For Ge2PbC (P-6m2), we search for the thickness of a film with (11-20) faces that gives a density of states near the Fermi level of 0.268 states/eV per atom, with a tolerance of 0.020 states/eV per atom. The calculations use PBE in GPAW. The available settings are 3.9, 5.9, 7.9 and 9.8 Å. Nothing in between can be computed.

The first run, at 7.9 Å, gives 0.363 states/eV per atom. We are above the target and do not yet know which way to go, so we also run at 3.9 Å. That gives 0.566 states/eV per atom.

The result moved the wrong way, so we turn around and run at 9.8 Å. This gives 0.260 states/eV per atom. The result lies within the tolerance, which completes the search.